Finding the pressure at which the density of ReMoS4 (P2_1/m) is 6.70 g/cm³, within 0.04 g/cm³, took several rev-vdW-DF2 calculations in CP2K, which I describe below. I should add that I can only run the calculations at 0, 2, 4 and 8 GPa and at nothing in between.

The first setting was 0 GPa, with a result of 6.29 g/cm³. The value so far was too low, and since pressure raises the density, the next setting had to lie on the side that corrects this. I chose 2 GPa, which gave 6.53 g/cm³. A straight line through the last two runs reaches the target at about 3.4 GPa, and the nearest setting available is 4 GPa, which gave 6.71 g/cm³. Since this lies within the tolerance, the search was complete after three runs.

To keep things in one place, I have collected all of those runs below, in the order they were made.

```
pressure (GPa)  density (g/cm³)
0                          6.29
2                          6.53
4                          6.71
```